**Searching crystals that contain magnesium for a chosen band gap**

This search goes through 9 crystals that contain magnesium to find one with a band gap of 0.83 eV, within 0.08 eV. The band gap is calculated with PBEsol in Quantum ESPRESSO 7.5, one candidate at a time. One detail to keep in mind is that the crystal structures were relaxed with PBE before these calculations were made.

Before starting, here is the mean atomic mass of each candidate, which is already known.

```
candidate     structure  mean atomic mass (u)
MgCd3Se2S2         P3m1                  72.9
MgW                Cmmm                 104.1
MgZnS2           Pmc2_1                  38.5
Mg3ZnO4           Pm-3m                  25.3
Ca2Mg4Bi3Sb          Cm                  92.6
MgZnCdTe3          P3m1                  97.5
Mg4SiGe2SnN8         P1                  31.3
Mg3Al2N4           C2/c                  20.3
Mg2ScTaO6          Pmm2                  37.1
```

Among crystals that contain magnesium, those with a higher mean atomic mass have mostly shown a smaller band gap in earlier results. That rule guides the choice here.

As a first try, MgW gives 0.00 eV. That falls short, so the next candidate is MgCd3Se2S2, with a lower mean atomic mass of 72.9 u. Its result is 0.85 eV. That value is close enough to the target of 0.83 eV, and this crystal is the one the search was after. It took two runs.